We want the biaxial strain in the (0001) plane at which the band gap of MoSe2 (P6_3/mmc) comes to 0.73 eV, give or take 0.01 eV, and we are finding it with PBE in FLEUR MaX-R8.1. All geometries come from an earlier relaxation with PBE+D3(BJ). For now, the set of settings we can run is limited to -3, -1.5, 0, +1.5 and +3 %.

We started at +1.5 % and got 0.69 eV.
This falls short of the target, and a single run gives no direction, so we added a run at -1.5 %. The result is 0.77 eV.
A linear estimate from the last two runs points to about 0.0 %. The nearest available setting is 0 %, and it gives 0.73 eV.
That result falls inside the tolerance, which completes the search.